# Data on point defects in crystals that contain barium: selection by maximum gap near the Fermi level

Among 9 point defects in crystals that contain barium, a crystal with a maximum gap near the Fermi level of 2.93 eV, within 0.07 eV, is sought. Calculations with PBE in CP2K 2026.2 are carried out for one candidate after another. The following table lists the candidates together with their change in volume per atom, taken from earlier calculations.

```json
[
  {"candidate": "BaTiO3", "crystal structure": "Amm2", "defect": "16.7% Ni", "change in volume (%)": -1.4},
  {"candidate": "Ba2MgWO6", "crystal structure": "Fm-3m", "defect": "Sb-doped, cell of 40 atoms", "change in volume (%)": 3.8},
  {"candidate": "Ba3Hf2SnO9", "crystal structure": "P4/mmm", "defect": "11.1% N", "change in volume (%)": 1.3},
  {"candidate": "BaZrO3", "crystal structure": "P4/mmm", "defect": "16.7% Cl, +1.5% biaxial strain in the (001) plane", "change in volume (%)": 3.6},
  {"candidate": "BaLi2MgAsPO8", "crystal structure": "P3", "defect": "25% Hg", "change in volume (%)": 6.9},
  {"candidate": "BaSrF4", "crystal structure": "R-3m", "defect": "Ca-doped, cell of 24 atoms", "change in volume (%)": -1.9},
  {"candidate": "Ba2ZrHfO6", "crystal structure": "P4/mmm", "defect": "8.33% Cl", "change in volume (%)": 5.2},
  {"candidate": "Ba3Zr2O7", "crystal structure": "I4/mmm", "defect": "7.14% As", "change in volume (%)": 6.3},
  {"candidate": "Ba2HfTiO6", "crystal structure": "P4/mmm", "defect": "V-doped, cell of 40 atoms", "change in volume (%)": -0.4}
]
```

For point defects in crystals that contain barium, earlier results indicate that the maximum gap near the Fermi level mostly falls as the change in volume per atom rises. Candidates were therefore chosen on this basis.

Ca-doped BaSrF4 is calculated first. A maximum gap near the Fermi level of 6.27 eV is obtained.

A crystal with a larger change in volume per atom is required, as the last value is too high. Ba2ZrHfO6 with 8.33% Cl, whose change in volume per atom is 5.2 %, yields 2.98 eV.

The target of 2.93 eV is matched within the tolerance by this crystal, and the search was closed after two runs.